## Matching a set value of band gap in a screen of films that contain oxygen

The search concerned 9 films that contain oxygen. A band gap of 1.45 eV, with a tolerance of 0.10 eV, was to be found, and the candidates were calculated one at a time at the r2SCAN level with VASP. For each candidate, the mean nearest-neighbour distance was determined in earlier calculations. These values are listed in the following table.

```
candidate       crystal structure    film  mean nearest-neighbour distance (Å)
BiVO4(110)               I4_1/amd   5.2 Å                                 1.80
ZnCdO2(010)                    Cm   6.8 Å                                 1.97
ScOF(010)                  P2_1/c   5.1 Å                                 1.96
MgO(110)              zinc blende   6.5 Å                                 1.91
BaCeO3(001)                  Pnma   9.3 Å                                 2.27
Ga2O3(0001)                  R-3c   9.0 Å                                 1.88
PdAs2O6(11-20)              P-31m   9.8 Å                                 1.82
Sr2PdO3(010)                 Immm   8.0 Å                                 2.17
Ta2O5(010)                   Cmmm  13.1 Å                                 1.93
```

Since, for films that contain oxygen, a larger mean nearest-neighbour distance has mostly been accompanied by a smaller band gap in earlier results, candidates are chosen with this in view.

1. The calculations began with MgO(110), whose band gap came out as 3.49 eV.
2. The value exceeds the target. Accordingly, Sr2PdO3(010), whose mean nearest-neighbour distance is larger at 2.17 Å, was calculated next and yielded 0.36 eV.
3. A result below the target was obtained, so ZnCdO2(010) was selected, having a smaller mean nearest-neighbour distance of 1.97 Å. The calculation gave 1.22 eV.
4. A linear estimate from the last two results placed the target at a mean nearest-neighbour distance of about 1.92 Å. The nearest candidate left was Ta2O5(010) (1.93 Å), which gave 1.38 eV.

The target of 1.45 eV is thus met within the tolerance, and the search is concluded after four runs.